**Data for TiAl2CoNi2 (Amm2): density against pressure**

The pressure at which the density of TiAl2CoNi2 (Amm2) comes to 6.531 g/cm³, within 0.020 g/cm³, is sought. Calculations were performed with PBEsol in SIESTA. No settings other than 0, 4, 8 and 12 GPa were considered in the calculations.

First, a run at 4 GPa is performed, giving 6.399 g/cm³. The next run used 12 GPa, which gave 6.658 g/cm³. This setting was chosen on the side indicated by physics, since pressure raises the density and the preceding value was too low. The last two runs, joined by a straight line, place the target at about 8.1 GPa. At 8 GPa, the nearest setting available, 6.532 g/cm³ is obtained. The deviation from the target is within the tolerance. The search was therefore closed.